### Looking through crystals of space group R-3c for a wanted elastic constant C11

Search over 10 crystals of space group R-3c for an elastic constant C11 of 121.1 GPa, to within 10.0 GPa. Calculations: PBEsol in VASP, one crystal at a time.

Table of formation energies for the candidates, taken from earlier calculations:

<table>
<tr><th>candidate</th><th>formation energy (eV/atom)</th></tr>
<tr><td>Ca4PdS6</td><td>−1.5790</td></tr>
<tr><td>InBO3</td><td>−2.1338</td></tr>
<tr><td>ZnSiO3</td><td>−1.9879</td></tr>
<tr><td>Ca4PdSe6</td><td>−1.4572</td></tr>
<tr><td>AlBO3</td><td>−2.8255</td></tr>
<tr><td>LiBiO3</td><td>−1.2808</td></tr>
<tr><td>In2S3</td><td>−0.5743</td></tr>
<tr><td>ScBSe3</td><td>−0.7615</td></tr>
<tr><td>GaBO3</td><td>−2.2287</td></tr>
<tr><td>LuBO3</td><td>−3.1409</td></tr>
</table>

Earlier results for crystals of space group R-3c show that those with a higher formation energy mostly have a lower elastic constant C11. Used this to choose the next candidate. Began with GaBO3 and got 427.4 GPa. Result above target. Next candidate In2S3, whose formation energy of −0.5743 eV/atom is higher. It gives 126.1 GPa. This crystal meets the target of 121.1 GPa. Search ended after two runs.